A search over strain along [001] under uniaxial stress for a target uniaxial stress in B2PN (Cm)

This protocol describes a search for the strain along [001] under uniaxial stress at which the uniaxial stress of B2PN (Cm) equals −6.0 GPa within 0.6 GPa. All runs use SevenNet-0+D3(BJ) in SevenNet. The runs can only be carried out at the following settings: -2.4, -1.2, +1.2 and +2.4 %.

We start at +2.4 % and obtain 6.0 GPa. Known from physics: more stretching needs more tensile stress. With the current value too high, the search moves to +1.2 % and obtains 3.1 GPa. A straight line through the last two runs reaches the target at about −2.6 %. The nearest available setting is −2.4 %, which gives −5.9 GPa. The target is reached within the tolerance after three runs, and the search is complete.